### Formation energy of crystals that contain titanium and selection of a candidate

This search concerns 12 crystals that contain titanium, of which one with a formation energy within 0.1000 eV/atom of -1.3092 eV/atom is to be found. Each candidate is evaluated separately in SevenNet 0.13.0 with SevenNet-l3i5. Earlier calculations provide the mean nearest-neighbour distance for every candidate, as shown below.

| candidate | structure | mean nearest-neighbour distance (Å) |
|---|---|---|
| SrTiN2 | P-6m2 | 2.270 |
| SrCaTiRuO6 | Pmmm | 2.112 |
| BaSrTiNbO6 | F-43m | 2.187 |
| BaTiS3 | P3m1 | 2.617 |
| HfTiS4 | P2_12_12 | 2.419 |
| Ba3Ti2TaO9 | Cmmm | 2.181 |
| HfTi4VN6 | P3m1 | 2.126 |
| HfTiTaNbO8 | Cmm2 | 2.025 |
| TiAl2Ag | P3m1 | 2.813 |
| Ti2SnPb3O9 | P4mm | 2.040 |
| TiVGe4 | F222 | 2.619 |
| TiV3CoPd3Si4 | Pm | 2.407 |

Among crystals that contain titanium, a larger mean nearest-neighbour distance has mostly been found together with a higher formation energy in earlier results, and the search is guided accordingly.

Starting with HfTi4VN6, a value of -1.6265 eV/atom was obtained.

To bring the value up, the next pick had a larger mean nearest-neighbour distance. It was BaSrTiNbO6, whose mean nearest-neighbour distance was 2.187 Å, and the result was -2.9408 eV/atom.

The result for BaSrTiNbO6 moved away from the target, contrary to the rule of thumb, so the mean nearest-neighbour distance is evidently not the only factor. The search continues. As the last result is too low, BaTiS3, with a larger mean nearest-neighbour distance (2.617 Å), was calculated next and gave -1.3177 eV/atom.

The target of -1.3092 eV/atom is thereby met within the tolerance, and this crystal is identified as the one sought.